### Finding the strain along [100] under uniaxial stress that gives CsGeI2Br (Pmmm) a specified mean nearest-neighbour distance

At which strain along [100] under uniaxial stress does the mean nearest-neighbour distance of CsGeI2Br (Pmmm) come to 3.1409 Å, within 0.0007 Å? Calculations with PBE, carried out in GPAW 26.7.0, are used to answer this. Only the settings -2, -1, 0, +1 and +2 % are available for the runs.

The first run, at 0 %, gives 3.1499 Å. It is known that stretching a crystal usually moves its atoms apart. As the value so far is too high, the next setting lies on the side this indicates, and the run at -1 % gives 3.1454 Å. Drawing a straight line through the last two points puts the target near -2.0 %. The next run is therefore made at -2 %, the nearest available setting, and gives 3.1411 Å. This lies within the tolerance of the target value, and no further runs are needed.